### Finding the biaxial strain in the (001) plane that gives CaO (rock salt) a chosen volume per atom

PBE calculations in the unnamed code are used to find the biaxial strain in the (001) plane at which the volume per atom of CaO (rock salt) equals 14.384 Å³ to within 0.040 Å³. Runs are available at 0, +1, +2 and +3 % and at no other settings.

At 0 %, the starting point, the calculation yields 14.092 Å³. The value obtained so far is too low. Since stretching a crystal usually gives it more volume, the next run uses +1 %, which gives 14.295 Å³. The last step went the right way but not far enough, so the next run is at +2 %, further on. It gives 14.502 Å³. The search ends without a match. The target of 14.384 Å³ falls between the results of +1 % and +2 %, which are adjacent among the available settings, yet neither comes within the tolerance. Of the two, +1 % is closer, at 14.295 Å³, and linear interpolation puts the target near +1.4 %.